Among 13 crystals that contain titanium, I looked for a formation energy of -2.12 eV/atom to within 0.10 eV/atom, calculating one candidate at a time with LDA in ABINIT 10.8.3.

Here is the mean nearest-neighbour distance of each candidate, as found in earlier calculations.

| candidate | structure | mean nearest-neighbour distance (Å) |
|---|---|---|
| HfTiC2 | P4/mmm | 2.2100 |
| ZrTiSn2S2O4 | I4mm | 2.1261 |
| Ti3Al | P6_3/mmc | 2.7632 |
| TiMoN2 | P-6m2 | 2.1236 |
| Ca2ZrTiS2O4 | I4mm | 2.0947 |
| ZrTiPb2O6 | P4mm | 2.0532 |
| TiO2 | P3_221 | 1.7916 |
| BaSrTiSnO6 | Pmm2 | 2.0925 |
| Sr2ZrTiO6 | Fm-3m | 2.1138 |
| TiNbMo2 | Heusler | 2.7171 |
| ZrTiN2 | P-6m2 | 2.1593 |
| BaSrZrTiO6 | Pmm2 | 2.0862 |
| TiSi2O6 | C222 | 1.6246 |

To pick the next candidate, I leaned on a pattern seen in earlier results for crystals that contain titanium: where the mean nearest-neighbour distance is larger, the formation energy is mostly higher as well.

The first candidate is TiNbMo2, and its formation energy comes out as -0.12 eV/atom. The value is too high, so the next candidate has a smaller mean nearest-neighbour distance: HfTiC2, at 2.2100 Å, giving -0.96 eV/atom. That is too high, so next comes a crystal with a smaller mean nearest-neighbour distance: ZrTiPb2O6, with 2.0532 Å. It gives -2.70 eV/atom. Fitting a straight line to the last two results suggests a mean nearest-neighbour distance of about 2.1055 Å. The nearest remaining candidate, Sr2ZrTiO6 with 2.1138 Å, gives -3.59 eV/atom. With Sr2ZrTiO6, the value went the wrong way despite the rule of thumb. Clearly the mean nearest-neighbour distance is not the whole story, and the search continues. Falling short of the target, I turned to a crystal with a larger mean nearest-neighbour distance, ZrTiSn2S2O4 at 2.1261 Å. It gives -2.16 eV/atom. This crystal fits the target of -2.12 eV/atom, and I stopped there after five runs.